Picking out a crystal with the right Debye temperature from crystals of space group Cm that contain molybdenum

Among 10 crystals of space group Cm that contain molybdenum, we look for one whose Debye temperature comes to 338.81 K, allowing 10.00 K either way. We calculate the Debye temperature with PET-MAD-S 1.6 in UPET, one crystal at a time. Before we begin, it helps to look at the mean nearest-neighbour distance of each candidate. The values come from earlier calculations and are shown below.

```
candidate   mean nearest-neighbour distance (Å)
HfMo2N3                                   2.174
NbMoAs4                                   2.581
WMo2N3                                    2.167
WMoSbP3                                   2.401
Zr2WMo3N6                                 2.176
TaW2Mo2                                   2.744
HfMoAs4                                   2.606
HfW2MoSi5                                 2.563
Ta4WMoC2N4                                2.074
Ti2VMoN4                                  2.061
```

Among crystals of space group Cm that contain molybdenum, a larger mean nearest-neighbour distance mostly goes together with a lower Debye temperature, as earlier results show. This gives us a useful hint for choosing the next candidate.

We begin the search with HfMo2N3. The result is 565.59 K. To bring the value down, a crystal with a larger mean nearest-neighbour distance is needed. NbMoAs4, with a mean nearest-neighbour distance of 2.581 Å, gives 409.07 K. The result is above the target. Moving to a larger mean nearest-neighbour distance leads to TaW2Mo2, whose mean nearest-neighbour distance is 2.744 Å. The calculation gives 337.58 K. That is within the tolerance, which means we have found the crystal we wanted.